Selection by band gap within crystals of space group C2/c

Which of 9 crystals of space group C2/c has a band gap of 3.379 eV, to within 0.200 eV? To answer this, candidates are calculated one after another with HSE03, using VASP 6.6.1. Before the present calculations, PBEsol had been used to relax the crystal structures. The known values of mean atomic mass for the candidates are collected in the table below.

<table>
<tr><th>candidate</th><th>mean atomic mass (u)</th></tr>
<tr><td>CaSiSnO5</td><td>33</td></tr>
<tr><td>MgH2SeO5</td><td>21</td></tr>
<tr><td>LiSbS2</td><td>48</td></tr>
<tr><td>MgH2SO5</td><td>15</td></tr>
<tr><td>YScSi2O7</td><td>27</td></tr>
<tr><td>RbTiAgO3</td><td>48</td></tr>
<tr><td>RbNaTiO3</td><td>34</td></tr>
<tr><td>MgTeH2O5</td><td>26</td></tr>
<tr><td>VPO5</td><td>23</td></tr>
</table>

Earlier results for crystals of space group C2/c show that those with a higher mean atomic mass mostly have a smaller band gap, and this guides the choice of candidates.

1. The first candidate is LiSbS2, whose band gap comes out as 0.000 eV.
2. Because the result is too low, a candidate with a lower mean atomic mass followed, namely VPO5 with 23 u. The calculated value is 2.109 eV.
3. The last result is too low, so a crystal with a lower mean atomic mass was taken next: MgH2SO5, with a mean atomic mass of 15 u. It gave 7.359 eV.
4. From a linear estimate through the last two points, a mean atomic mass of about 21 u is expected to meet the target. MgH2SeO5, with 21 u, lies closest, and it gave 5.423 eV.

After four runs, the search is closed without a suitable crystal. The results obtained, read together with the guiding rule, place the required mean atomic mass between 21 u and 23 u. No untried candidate lies within these bounds. The nearest value recorded was 2.109 eV, for VPO5.